We search 10 crystals of space group P-62m for a density of 7.8 g/cm³, allowing 0.4 g/cm³. One candidate at a time is calculated with SCAN in VASP.

The mean atomic mass of each candidate is already known and is listed below.

```
candidate  mean atomic mass (u)
TaP                      105.96
Mg4AsBr5                  57.17
Mo6As5P                   81.77
TaC                       96.48
MoN                       54.98
Mg4AsCl5                  34.94
LiY3Se2S3                 58.64
Nb6As5P                   80.25
TaAs                     127.94
TaN                       97.48
```

Among crystals of space group P-62m, a higher mean atomic mass mostly goes with a higher density, as earlier results show. The search uses this to pick candidates.

The first candidate is Mo6As5P, with a density of 8.7 g/cm³. Above the target: the next choice is Nb6As5P, with a lower mean atomic mass of 80.25 u, giving 7.7 g/cm³. This is the crystal sought. It was found after two runs.